The task is to find a crystal with an effective electron mass of 0.178 mₑ, within 0.010 mₑ, among 10 crystals that contain gallium. The effective electron mass of each candidate is computed separately with PBE+D3 in VASP. For each candidate, the band gap from earlier calculations is:

| candidate | structure | band gap (eV) |
|---|---|---|
| Ga3InSe4 | P3m1 | 0.5 |
| SrLaGaO4 | I4mm | 3.3 |
| Ga3InS4 | P3m1 | 1.2 |
| Ga4TeSeS2 | P3m1 | 0.4 |
| Ga4AsP3 | Amm2 | 1.2 |
| AlGa3O6 | R3 | 3.2 |
| Ga4Te3Se | P3m1 | 0.3 |
| GaInCu2O4 | P-3m1 | 0.4 |
| Ga4TeSe2S | P3m1 | 0.6 |
| Al3Ga2InP6 | P31m | 1.5 |

The choice is guided by a trend seen in earlier results for crystals that contain gallium: a larger band gap mostly comes with a larger effective electron mass. We begin with SrLaGaO4 and obtain 0.696 mₑ. The result exceeds the target. We therefore choose Ga4Te3Se, whose band gap is smaller (0.3 eV), and obtain 0.111 mₑ. Drawing a straight line through the last two points gives a target band gap of about 0.6 eV. The candidate closest to this is Ga4TeSe2S, with 0.6 eV. It yields 0.119 mₑ. The result is below target, so a larger band gap is called for. Ga3InS4 has 1.2 eV and comes out at 0.185 mₑ. This crystal is the one sought, and the search ends.